Among 12 crystals that contain lithium, which one reaches a maximum zone-centre phonon frequency without LO shift of 775.7 cm⁻¹ within 20.0 cm⁻¹? The maximum zone-centre phonon frequency without LO shift is calculated for a single candidate at a time, using PBEsol in the unnamed code.

Earlier calculations provide the mean nearest-neighbour distance of every candidate. We collect them in the following table.

```json
[
  {"candidate": "Li2CdSnS4 (Pmn2_1)", "mean nearest-neighbour distance (Å)": 2.413},
  {"candidate": "LiHf2 (I4/mmm)", "mean nearest-neighbour distance (Å)": 3.003},
  {"candidate": "NaLiCu2S2 (Immm)", "mean nearest-neighbour distance (Å)": 2.269},
  {"candidate": "LiPt5 (P6/mmm)", "mean nearest-neighbour distance (Å)": 2.696},
  {"candidate": "Li5BrCl4 (I4/mmm)", "mean nearest-neighbour distance (Å)": 2.505},
  {"candidate": "LiTaO3 (P2_1/c)", "mean nearest-neighbour distance (Å)": 1.914},
  {"candidate": "LiNbO3 (R-3)", "mean nearest-neighbour distance (Å)": 1.936},
  {"candidate": "LiIn (P4/mmm)", "mean nearest-neighbour distance (Å)": 2.895},
  {"candidate": "BaLi5 (P6/mmm)", "mean nearest-neighbour distance (Å)": 3.144},
  {"candidate": "LiMgSb (P4/nmm)", "mean nearest-neighbour distance (Å)": 2.808},
  {"candidate": "CaLiPb (P-6m2)", "mean nearest-neighbour distance (Å)": 2.987},
  {"candidate": "LiAu5 (F-43m)", "mean nearest-neighbour distance (Å)": 2.848}
]
```

For crystals that contain lithium, earlier results suggest that the maximum zone-centre phonon frequency without LO shift is mostly lower where the mean nearest-neighbour distance is larger. We let this guide the search.

Our first choice is Li5BrCl4. Its maximum zone-centre phonon frequency without LO shift is 368.1 cm⁻¹. That is too low, so next comes a crystal with a smaller mean nearest-neighbour distance: LiTaO3, whose mean nearest-neighbour distance is 1.914 Å. It gives 919.9 cm⁻¹. A linear estimate from the last two results places the target near a mean nearest-neighbour distance of 2.068 Å. The closest remaining candidate is LiNbO3, at 1.936 Å, which gives 773.7 cm⁻¹. This is the crystal we were looking for, and the search ends here.